### A crystal with a target band gap among crystals that contain nitrogen

Here the goal is a band gap of 1.11 eV, to within 0.09 eV, among 10 crystals that contain nitrogen. I did the calculations one by one with PBEsol+D3(BJ) in VASP. For the structures I used r2SCAN+D3(BJ) relaxations done in advance, with a different method from the one used here. The mean atomic mass is already known for every candidate, as listed below.

```
candidate      structure  mean atomic mass (u)
CuH12C4I2N20        P4nc                 16.86
CuH12C4N20F2        P4nc                 11.33
CuH12C4N20Cl2       P4nc                 12.17
H3C4S2NO             P-1                 13.20
CuH12C4Br2N20       P4nc                 14.45
H2C4SN            P2_1/c                 12.02
H3Se2C4NO            P-1                 21.73
H10C14SNO         P2_1/c                  8.90
Te2H3C4NO            P-1                 30.57
H9C12S2NO         P2_1/c                  9.89
```

For crystals that contain nitrogen, earlier results show that those with a higher mean atomic mass mostly have a smaller band gap, so I used that to guide the choice.

1. The first candidate is CuH12C4N20Cl2, and its band gap comes out as 0.72 eV.
2. The value is too low, so H10C14SNO is tried next for its lower mean atomic mass of 8.90 u. It gives 1.17 eV.

So this crystal is the answer, after two runs.